Here we search 12 crystals that contain tin for a Debye temperature of 507 K, allowing 20 K. The calculations use MACE-MPA-0 in MACE 0.3.16 and treat one candidate at a time.

For reference, we list the volume per atom of each candidate. These values come from earlier calculations.

| candidate | structure | volume per atom (Å³) |
|---|---|---|
| SnPb2TeS2 | C2/c | 29.293 |
| SrSnPb | P6_3/mmc | 34.572 |
| Si2GeSnO8 | Cmm2 | 9.521 |
| SnSbPS6 | R3 | 22.222 |
| CuPdSnBi | P3m1 | 21.279 |
| HfSiGe2Sn4O16 | Fmmm | 11.272 |
| CdCu2SnO4 | P-3m1 | 14.975 |
| Hf3Sn3N8 | Imm2 | 13.350 |
| SrHf2SnO6 | P4/mmm | 14.198 |
| Sn2As2O7 | P2_1/c | 17.720 |
| Hf4SnO10 | C2/m | 10.950 |
| Mg2HfSnO6 | R3 | 11.763 |

Among crystals that contain tin, a larger volume per atom has mostly gone together with a lower Debye temperature in earlier results. This helps us decide which candidate to try next.

Our starting candidate is SnPb2TeS2. Its Debye temperature turns out to be 179 K. Since the value is too low, the next candidate should have a smaller volume per atom. We take CdCu2SnO4, with 14.975 Å³, which gives 282 K. The result is below the target. We therefore choose a candidate with a smaller volume per atom, namely Hf4SnO10 at 10.950 Å³, and obtain 491 K. The result lies within the tolerance, which makes this the crystal sought. No further candidates need to be checked.